I looked for the biaxial strain in the (001) plane at which the volume per atom of CsRbO (half-Heusler) hits 28.25 Å³ (tolerance 0.05 Å³), using r2SCAN in VASP 6.6.1. Runs are only available at -1.5, -1, -0.5 and 0 %.

First run at 0 %, result 28.39 Å³. Stretching a crystal usually gives it more volume. With the current value too high, that points to -1 %, and the run there gives 27.89 Å³.

A straight line through the last two runs reaches the target at about -0.28 %. The nearest available setting is -0.5 %, which gives 28.14 Å³. -0.5 % and 0 % sit next to each other and their results straddle 28.25 Å³, but both fall outside the tolerance. The nearer one is -0.5 %, at 28.14 Å³. A linear estimate between them gives roughly -0.28 %.